We seek the biaxial strain in the (001) plane that brings the maximum zone-centre phonon frequency without LO shift of InHF2 (P4/mmm) to 1743.62 cm⁻¹. The tolerance is 0.90 cm⁻¹. Calculations use PBE in Quantum ESPRESSO. Calculations are available only at -1.5, 0, +1.5 and +3 %.

At -1.5 %, the result is 1724.91 cm⁻¹. The search began at an end of the available settings. That result falls short of the target. The next candidate is +1.5 %, on the only side left. It yields 1740.29 cm⁻¹. This moves toward the target but falls short. At +3 %, further on, the result is 1743.72 cm⁻¹. The tolerance is met, and the search ends here. Interpolated, the setting for exactly 1743.62 cm⁻¹ is about +2.96 %.

The table below lists all runs in the order in which they were made.

| strain (%) | max. phonon at Γ, no LO shift (cm⁻¹) |
|---|---|
| -1.5 | 1724.91 |
| 1.5 | 1740.29 |
| 3 | 1743.72 |